### MgO (rock salt): the biaxial strain in the (111) plane for a given birefringence

Wanted is the biaxial strain in the (111) plane at which the birefringence of MgO (rock salt) comes to -0.0098, give or take 0.0010. The answer comes from calculations with PBE in Quantum ESPRESSO 7.5. The available settings are limited to -1.6, -0.8, 0, +0.8 and +1.6 %.

At 0 %, the first calculation gives 0.0000.

This is above the target. To learn which way to go, a second run is made at +1.6 %. It gives -0.0094. This meets the target of -0.0098. The search took two runs.